## Matching a wanted band gap within crystals of three elements

Among 11 crystals of three elements, we are looking for a band gap of 3.732 eV, within 0.100 eV, calculating one candidate after another with PBEsol+D3 in SIESTA 5.4.2. Here is the formation energy of every candidate, as found in earlier calculations.

```
candidate            formation energy (eV/atom)
Zn2In2O5 (P6_3/mmc)                       -1.66
GaAgO2 (P6_3/mmc)                         -1.45
Zn4Te3S (Pmm2)                            -0.34
Cd4TeSe3 (P-43m)                          -0.45
ZnCdO2 (P3m1)                             -1.28
AsPTe3 (P2/m)                              0.06
AlIn6Sb7 (R3m)                            -0.07
LiAsI4 (C2/m)                             -1.01
Cd2PCl (P3m1)                             -0.33
Si3Ge3N8 (Pm)                             -0.83
LaAlO3 (R-3c)                             -3.58
```

Earlier results for crystals of three elements show that those with a higher formation energy mostly have a smaller band gap. We use this to guide the choice.

1. We began with Si3Ge3N8, whose band gap comes out at 3.244 eV.
2. Too low. Going to a lower formation energy, we tried ZnCdO2 (-1.28 eV/atom) and got 0.000 eV.
3. The rule of thumb did not hold for ZnCdO2, whose result is further from the target. Other factors besides the formation energy play a part, so we keep going. Since we fell short, the next candidate is LaAlO3, whose formation energy is lower at -3.58 eV/atom. It comes out at 3.778 eV.

This crystal meets the target of 3.732 eV, which completes the search.